**Search over pressure for a target mean nearest-neighbour distance of FeGe2 (I4/mcm)**

For FeGe2 (I4/mcm), the pressure is varied until the mean nearest-neighbour distance comes to 2.4554 Å, within 0.0100 Å. The calculations use MACE-MPA-0 in MACE. Calculations are limited to 0, 5, 10 and 20 GPa.

Run 1, at 0 GPa: 2.5474 Å. Because pressure usually brings the atoms closer together, a value that is too high calls for a move toward 5 GPa. That run gives 2.5118 Å.

A straight line through the last two runs reaches the target at about 12.9 GPa. The nearest available setting is 10 GPa, which gives 2.4822 Å. Still short of the target in the same direction, so the next run is at 20 GPa. It gives 2.4318 Å. 10 GPa and 20 GPa are adjacent and their results straddle 2.4554 Å. Neither is close enough. 20 GPa gives the smaller deviation, with 2.4318 Å. On a straight line, 2.4554 Å would be reached at about 15.3 GPa.